Tuning the strain normal to the plane of KNbO3 (R3m) through the biaxial strain in the (11-20) plane

We look for the biaxial strain in the (11-20) plane that gives KNbO3 (R3m) a strain normal to the plane of -0.70 %, within 0.10 %, using PBEsol calculations in the unnamed plane-wave code. The available runs cover -2, -1, +1 and +2 % and nothing in between.

A first run at -1 % returns 0.75 %. It is known that a crystal that is stretched in a plane usually gets thinner across it. With the current value too high, the search moves to +2 % and obtains -1.23 %. A linear estimate based on the last two runs lands at about +1.2 %, so the next run uses +1 %, the nearest available setting. It gives -0.66 %. This lies close enough to the target to end the search.